Among 12 crystals that contain tantalum, we seek one whose longitudinal speed of sound is 4.56 km/s, within 0.10 km/s. Calculations with PET-OMAD-S in UPET 0.3.1 check the candidates one at a time. Past calculations have worked out the mean nearest-neighbour distance for each of these crystals. The table below collects them.

| candidate | structure | mean nearest-neighbour distance (Å) |
|---|---|---|
| TaWMoP3 | P3m1 | 2.4567 |
| TiTaN2 | P-6m2 | 2.1678 |
| Ta2VC3 | P-3m1 | 2.1530 |
| HfTiTa2Si8 | Pm | 2.5150 |
| TaMo3N4 | P2/m | 2.1738 |
| HfTaC | R3m | 2.1969 |
| Ta6AlSnC4 | P-6m2 | 2.3015 |
| ZrTa2C3 | I4/mmm | 2.2181 |
| TiTaMo2 | P4/mmm | 2.7350 |
| ZrTaV4 | Cm | 2.6261 |
| TaNbN2 | P-6 | 2.0754 |
| K2TaVO6 | Fm-3m | 2.0699 |

The choice follows a trend seen in earlier results for crystals that contain tantalum. In these crystals, the longitudinal speed of sound mostly falls as the mean nearest-neighbour distance rises. A larger mean nearest-neighbour distance usually means a lower longitudinal speed of sound.

K2TaVO6 comes first. It gives 7.75 km/s.

The result is above the target. We turn to a crystal with a larger mean nearest-neighbour distance: ZrTaV4, at 2.6261 Å. Its result is 4.56 km/s.

This is the crystal the search was looking for.